Screening crystals of space group P4/nbm for a target Young's modulus

Of 9 crystals of space group P4/nbm, the aim was to identify one with a Young's modulus of 64.67 GPa, to within 6.00 GPa. The Young's modulus was obtained with MACE-MPA-0 in MACE 0.3.16, candidate by candidate. The volume per atom of each candidate was already known from earlier calculations and is listed below.

| candidate | volume per atom (Å³) |
|---|---|
| LaSi6 | 18.21 |
| CsErS4 | 25.72 |
| LaIn6 | 27.90 |
| NiBi4 | 27.72 |
| PtGe4 | 18.62 |
| HfGeO4 | 10.40 |
| LaAl6 | 20.42 |
| CsErSe4 | 29.65 |
| ZrGeO4 | 10.74 |

In selecting candidates, I relied on the trend found earlier for crystals of space group P4/nbm: those with a larger volume per atom mostly showed a lower Young's modulus.

The search began with HfGeO4, which gave 212.64 GPa.

To bring the value down, the search moved to a larger volume per atom: CsErS4, with 25.72 Å³, gave 52.58 GPa.

Since the result was too low, the next candidate was chosen with a smaller volume per atom. This was PtGe4 (18.62 Å³), which gave 63.09 GPa.

This was the crystal that had been sought, and the search ended there.